The aim is to find, among 13 crystals with the half-Heusler structure that contain copper, a crystal whose lattice parameter a equals 5.7550 Å to within 0.0400 Å. Candidates are evaluated successively by r2SCAN calculations with GPAW 26.7.0.

The mean atomic mass of each candidate, already known, is listed below.

| candidate | mean atomic mass (u) |
|---|---|
| AlGaCu | 53.4 |
| InCuGe | 83.7 |
| InCuPt | 124.5 |
| SrCuSb | 91.0 |
| CdCuSb | 99.2 |
| NiCuPt | 105.8 |
| AlNiCu | 49.7 |
| CeCuBi | 137.5 |
| InCuAu | 125.1 |
| MgCuSb | 69.9 |
| ZnCuP | 53.3 |
| AlCuPt | 95.2 |
| ScCuSn | 75.7 |

Earlier results for crystals with the half-Heusler structure that contain copper show that those with a higher mean atomic mass mostly also have a larger lattice parameter a. This tendency guides the choice of candidates.

The initial candidate, InCuGe, returns a lattice parameter a of 6.1928 Å. The result being too high, the search proceeds to AlGaCu, whose mean atomic mass of 53.4 u is lower. It returns 5.7315 Å. Accordingly, this is the crystal in question, and the search ends here.